Aim: find the biaxial strain in the (001) plane at which the density of GaNi2Bi (Pmn2_1) reaches 10.196 g/cm³, within 0.009 g/cm³. Calculations with MACE-MPA-0 in MACE answer this. Calculations can be done at -1.6, -0.8, 0, +0.8 and +1.6 % and at no other setting.

The first run, at 0 %, gives 10.120 g/cm³. The value is too low. We know that stretching a crystal usually lowers its density. So we move to −0.8 %. The result is 10.162 g/cm³. The last two runs define a straight line. It meets the target near −1.45 %. The closest setting is −1.6 %, which gives 10.191 g/cm³. The target 10.196 g/cm³ is met within the tolerance. The search ends here.